### On the strain along [001] under uniaxial stress required for a prescribed density of AuSn4 (Ccce)

This study seeks the strain along [001] under uniaxial stress that brings the density of AuSn4 (Ccce) to 9.199 g/cm³, within 0.006 g/cm³, by means of LDA calculations with VASP. The set of settings at which runs were possible comprises -1.2, 0, +1.2 and +2.4 % and no others.

The search starts at -1.2 % and returns 9.250 g/cm³. The current value is too high. As stretching a crystal usually lowers its density, the appropriate next setting is +1.2 %, for which the calculation returned 9.166 g/cm³. From a linear estimate through the last two points, the target is expected near +0.3 %. We therefore run at 0 %, the closest available setting, and obtain 9.202 g/cm³. This falls within the tolerance, and the search is accordingly concluded.

For reference, the complete sequence of runs is given in the following table.

| strain (%) | density (g/cm³) |
|---|---|
| -1.2 | 9.250 |
| 1.2 | 9.166 |
| 0 | 9.202 |